We look for an elastic constant C12 of 114.7 GPa, within 5.0 GPa, among 13 crystals of space group F-43m. The elastic constant C12 is calculated with PET-OMat-S in UPET, one candidate at a time.

First, the volume per atom of every candidate. Earlier calculations give these values:

```
candidate   volume per atom (Å³)
ZnNiAuRh                    14.1
TiNbAlMo                    16.5
BeFeNiSi                     9.8
LaCeCu4                     17.9
Li2CuPb                     16.8
GaMo4Te8                    25.5
MgSc4MnSe8                  25.1
TiMnTlPt                    17.0
NiCu2Sn                     13.8
TiAlCoMo                    14.3
Co5CuTe8                    21.6
Mg2CuGe                     17.4
MnAlCoSn                    15.2
```

Earlier results for crystals of space group F-43m link the two properties the opposite way: a larger volume per atom mostly comes with a lower elastic constant C12. This holds for crystals of space group F-43m, and we use it to guide the choice.

1. First candidate: MgSc4MnSe8. Its elastic constant C12 is 48.4 GPa.
2. We are below the target. So we look for a smaller volume per atom. LaCeCu4, at 17.9 Å³, gives 59.5 GPa.
3. Too low. The next candidate should have a smaller volume per atom. We choose NiCu2Sn, whose volume per atom is 13.8 Å³, and get 125.2 GPa.
4. Draw a straight line through the last two results. It reaches the target near a volume per atom of 14.5 Å³. The closest remaining candidate is TiAlCoMo (14.3 Å³), and it gives 140.8 GPa.
5. TiAlCoMo moved us away from the target. The volume per atom alone does not decide the result. The search continues. We are above the target. So we look for a larger volume per atom. Li2CuPb, at 16.8 Å³, gives 37.8 GPa.
6. A straight line through the last two results puts the target at a volume per atom of about 14.9 Å³. Of the crystals left, MnAlCoSn comes nearest, at 15.2 Å³. It gives 116.2 GPa.

That is close enough to 114.7 GPa. This crystal is the one we wanted.